## A screen of films that contain magnesium for a desired ionisation energy

The aim is to identify, among 10 films that contain magnesium, one with an ionisation energy of 4.4 eV within 0.1 eV, and to this end the candidates are calculated one at a time with LDA in VASP. The crystal structures used in these calculations had previously been relaxed with PBEsol.

For each of the candidates, the band gap is known from previous calculations, as summarised in the table that follows.

| candidate | crystal structure | film | band gap (eV) |
|---|---|---|---|
| Mg5Zn5Te6S4(110) | – | 11 Å, S at the surface | 1.42 |
| MgZnTe2(110) | – | 11 Å, Te at the surface | 2.00 |
| Mg3ZnO4(110) | P4/mmm | 10.6 Å | 2.45 |
| MgSiN2(11-20) | P3m1 | 10.8 Å | 1.67 |
| MgTa2O6(100) | P4_2/mnm | 7.1 Å | 3.10 |
| MgZnSe2(11-20) | P3m1 | 4.1 Å | 2.80 |
| Mg2AsI(11-20) | P3m1 | 4.1 Å | 1.20 |
| MgSnO2(010) | P2_1/m | 5.3 Å | 1.41 |
| MgZnO2(10-10) | R-3m | 5.2 Å | 0.64 |
| MgO(110) | rock salt | 8.9 Å | 2.05 |

Previous results for films that contain magnesium suggest a common trend: where the band gap is larger, the ionisation energy is mostly higher as well, and the search draws on this. The first crystal calculated is MgZnTe2(110), which gives 5.7 eV. With the value too high, the next choice is Mg2AsI(11-20), which has a smaller band gap of 1.20 eV and gives 5.3 eV. Since this is too high, a crystal with a smaller band gap is taken next: MgZnO2(10-10), with a band gap of 0.64 eV, which gives 4.4 eV. The calculation for MgZnO2(10-10) gives 4.4 eV, close enough to 4.4 eV, and the search therefore stops after three runs.